## A target formation energy among crystals of space group Pm

Here we have 11 crystals of space group Pm, and we want the one whose formation energy is -0.5397 eV/atom, give or take 0.0300 eV/atom. The formation energy of each candidate gets calculated with PBE+D3(BJ) in VASP 6.6.1, one after the other.

Earlier calculations have the volume per atom for all the candidates, listed below.

| candidate | volume per atom (Å³) |
|---|---|
| ZrWSe2S2 | 20.66 |
| ReW2MoTe8 | 24.60 |
| AlB7As2N6 | 12.23 |
| TaInAs2Cl2 | 25.62 |
| HfTiBrN2Cl | 18.75 |
| TaSn3Te3Se5 | 27.17 |
| VAlSe2S2 | 18.99 |
| TiW2MoTe3Se4S | 21.40 |
| In2SeS | 27.77 |
| TaWTe3Se | 23.80 |
| ScVAs2Br2 | 22.79 |

Here is what guides the choice: among crystals of space group Pm, a larger volume per atom mostly goes with a higher formation energy, going by earlier results.

The search opens with HfTiBrN2Cl, with a formation energy of -1.7204 eV/atom. The result lies below the target. The next candidate therefore has a larger volume per atom, namely In2SeS at 27.77 Å³, and gives -0.5274 eV/atom. This is the crystal that meets -0.5397 eV/atom, and we stop.